Matching a target mean nearest-neighbour distance across crystals that contain calcium

This page follows a search among 8 crystals that contain calcium for a mean nearest-neighbour distance of 2.128 Å, within 0.030 Å. Each candidate gets its own PBEsol calculation in GPAW. The following table gives the mean atomic mass, known in advance, for each candidate.

<table>
<tr><th>candidate</th><th>structure</th><th>mean atomic mass (u)</th></tr>
<tr><td>BaCaGa2Bi2</td><td>P2/m</td><td>122</td></tr>
<tr><td>BaCaSi4</td><td>C222_1</td><td>48</td></tr>
<tr><td>Ca4Te3Se</td><td>Pm-3m</td><td>78</td></tr>
<tr><td>CaSnF4</td><td>R-3m</td><td>39</td></tr>
<tr><td>Sr2CaO3</td><td>P-3m1</td><td>44</td></tr>
<tr><td>BaCaZr2O6</td><td>Amm2</td><td>46</td></tr>
<tr><td>CaGa2C2</td><td>P2/m</td><td>41</td></tr>
<tr><td>CaMnSeS</td><td>Cm</td><td>52</td></tr>
</table>

We choose candidates using a trend from earlier results for crystals that contain calcium: where the mean atomic mass is higher, the mean nearest-neighbour distance is mostly larger.

Our first calculation, for BaCaGa2Bi2, yields 2.881 Å. Too high, so we pick CaMnSeS, with a lower mean atomic mass of 52 u, and get 2.665 Å. This is too high, so we move to a crystal with a lower mean atomic mass: CaGa2C2, with 41 u. It gives 2.126 Å. So this crystal is the one we look for, found after three runs.